We want the share of Cd replaced by Zn at which CdS (wurtzite) has a mean nearest-neighbour distance of 2.3399 Å, give or take 0.0060 Å. The runs below use Stillinger-Weber in LAMMPS. For this one, runs can be done at 0, 33.3, 66.7, 83.3 and 100 % and nowhere in between.

I started at 83.3 %, which gives 2.3557 Å.

Too high, but a single run doesn't show the trend. A second run at 100 % gives 2.3408 Å. The result is within the tolerance around the target, which ends the search after two runs.